### Finding the share of Si replaced by Ge that gives WSi2 (I4/mmm) the wanted lattice parameter a

The task is to determine the share of Si replaced by Ge that brings the lattice parameter a of WSi2 (I4/mmm) to 3.200 Å ± 0.005 Å, by calculations with PBEsol in the unnamed code. Only the settings 0, 25, 50, 75 and 100 % can be computed.

Run one is made at 100 % and gives 3.305 Å. A value too high at the extreme setting leaves settings on one side only. Of these, 50 % comes next. Its result is 3.254 Å. The last step went the right way but not far enough. The next run, at 25 %, gives 3.229 Å. The direction was right and the step too short. At 0 %, further on, the value is 3.203 Å. This is within the tolerance, and the search ends.